### A search among crystals of space group P2_1/c for a given shear modulus

One of 9 crystals of space group P2_1/c with a shear modulus of 25.9 GPa, within a tolerance of 3.0 GPa, is sought. The candidates are calculated in turn with SevenNet-l3i5+D3(BJ), using SevenNet.

From earlier calculations, the volume per atom is known for each of the candidates. The table below gives these values.

| candidate | volume per atom (Å³) |
|---|---|
| Se3Cl2 | 24.8 |
| HfO2 | 11.5 |
| LiCdN | 13.4 |
| LiZnN | 10.9 |
| ZrHfO4 | 12.9 |
| KAuO2 | 16.2 |
| BaLa2HfO6 | 16.4 |
| SrSnO2 | 17.1 |
| S3Cl2 | 22.9 |

The selection makes use of the observation, from earlier results for crystals of space group P2_1/c, that a larger volume per atom is mostly accompanied by a lower shear modulus.

A value of 6.3 GPa results for Se3Cl2, the first candidate. A crystal with a smaller volume per atom is needed because the last value is too low. The choice falls on S3Cl2 (volume per atom 22.9 Å³), which gives 7.9 GPa. This result is too low, so a crystal with a smaller volume per atom is taken next: SrSnO2, with a volume per atom of 17.1 Å³. It gives 27.2 GPa. The target of 25.9 GPa is met within the tolerance, and the search among the crystals ends here.